Selecting one of the crystals that contain chlorine by its minimum direct gap

I looked for a crystal among 15 crystals that contain chlorine with a minimum direct gap of 1.57 eV, within 0.10 eV, calculating the minimum direct gap for one candidate at a time with LDA in FLEUR MaX-R8.1. Prior to these calculations, the crystal structures were relaxed with r2SCAN+D3(BJ). The mean atomic mass of each candidate is already known and is listed in the following table.

| candidate | mean atomic mass (u) |
|---|---|
| Mg3ICl5 (P31m) | 41.9 |
| Bi2Se2ICl (Pmn2_1) | 123.0 |
| BiTeCl (P6_3mc) | 124.0 |
| ZrNCl (R-3m) | 46.9 |
| Rb2CaH2Cl2 (P4/mmm) | 40.6 |
| HCl (I4mm) | 18.2 |
| Na2CaH2Cl2 (P4/mmm) | 22.7 |
| Bi2S2ICl (Pmn2_1) | 107.4 |
| La2SeCl2F2 (R-3m) | 66.5 |
| Cs2CdCl2F2 (P4/mmm) | 69.6 |
| AgBiPCl (R3m) | 95.8 |
| Cd3Br4Cl2 (P-1) | 80.9 |
| AuBiCl4 (Cmmm) | 91.3 |
| CdCl2 (R-3m) | 61.1 |
| Hg3Bi2S2Cl8 (C2/m) | 91.2 |

To choose among the candidates, I relied on earlier results for crystals that contain chlorine: in these, the minimum direct gap is mostly smaller where the mean atomic mass is higher.

Starting with Cd3Br4Cl2, I obtain 2.81 eV. To bring the result down, I turned to Bi2S2ICl, which has a higher mean atomic mass of 107.4 u. Its result is 1.81 eV. From a linear estimate based on the last two results, the target corresponds to a mean atomic mass near 113.8 u. The closest remaining candidate is Bi2Se2ICl, with 123.0 u. Its result is 1.51 eV. The search therefore ends here, with this crystal as the one sought.